For B2SbAs (Cm), the aim is a density of 5.589 g/cm³, within 0.006 g/cm³, and the quantity to be varied is the strain along [100] under uniaxial stress. The calculations were carried out at the r2SCAN level in VASP. Calculations are, however, available only at 0, +1, +2 and +3 %, so the answer must be drawn from these settings alone.

We begin at +2 %, which gives 5.627 g/cm³.

Because stretching a crystal usually lowers its density, a value that is too high indicates which side of the range to explore. The next run, at +3 %, yields 5.587 g/cm³.

This falls within the tolerance, and the search concludes after two runs.